Calculations with rSCAN in VASP are used to find the biaxial strain in the (001) plane at which the strain normal to the plane of NiRuGe2 (P2_1/m) equals −1.3 % to within 0.2 %. Within this work, runs are possible at -2.4, -1.2, +1.2 and +2.4 % and at no other settings.

The first run, at +2.4 %, gives −2.4 %. It is known that a crystal that is stretched in a plane usually gets thinner across it. With the present value too low, the next run therefore uses +1.2 %, which yields −1.2 %. With this value inside the tolerance, the search is complete after two runs.